Runs with r2SCAN+rVV10 in VASP 6.6.1 are used to find the biaxial strain in the (100) plane at which NaVO2 (C2/m) reaches a density of 4.259 g/cm³. A deviation of up to 0.009 g/cm³ is accepted. Calculations are available only at 0, +0.8, +1.6 and +2.4 %.

The starting point is 0 %. There the value is 4.331 g/cm³. A result that is too high calls for a change of setting. The change is chosen because stretching a crystal usually lowers its density. +1.6 % is taken next. It yields 4.240 g/cm³. The results at 0 % and +1.6 % bracket the target. A run at +0.8 % lies between them. It yields 4.285 g/cm³. Settings +0.8 % and +1.6 % are neighbours. One result lies above 4.259 g/cm³, the other below it. Both are outside the tolerance. The closer result belongs to +1.6 % and is 4.240 g/cm³. A linear estimate places the target at about +1.26 %.